Which of 12 crystals that contain magnesium has a band gap of 1.746 eV, within 0.100 eV? We calculate the band gap with PBE in CP2K 2026.2, one candidate at a time. The known mean atomic mass of all candidates appears in the following table.

| candidate | structure | mean atomic mass (u) |
|---|---|---|
| CaMgZnN2 | P2/c | 31.6 |
| MgZnIn4N4F4 | F-43m | 48.6 |
| MgSc2SnO6 | P-6m2 | 32.9 |
| MgAuSn | half-Heusler | 113.3 |
| MgZnO2 | P4/nmm | 30.4 |
| Mg2PCl | P3m1 | 28.8 |
| Mg2Hf3O8 | P6_3mc | 54.8 |
| MgCd3F8 | Immm | 42.8 |
| Mg2Cu4SiSn | P-6m2 | 56.2 |
| MgSn4Te2Se3 | Cm | 99.1 |
| MgHfIn2O6 | P-6m2 | 52.8 |
| Sr3MgNb2O9 | P-3m1 | 41.1 |

Earlier results for crystals that contain magnesium show that those with a higher mean atomic mass mostly have a smaller band gap, and this guides the choice of the next candidate.

1. A first calculation for MgAuSn yields 0.000 eV.
2. The value falls short, so the search moves to a lower mean atomic mass. MgSn4Te2Se3, at 99.1 u, returns 0.211 eV.
3. This is too low, so the next candidate has a lower mean atomic mass: Mg2Cu4SiSn, with 56.2 u. It gives 0.000 eV.
4. Against the rule of thumb, Mg2Cu4SiSn takes us further from the target. The mean atomic mass does not decide the outcome alone. A lower mean atomic mass should raise the value, so we try Mg2PCl (28.8 u) and find 1.784 eV.

With this result, the search has found the crystal it needs.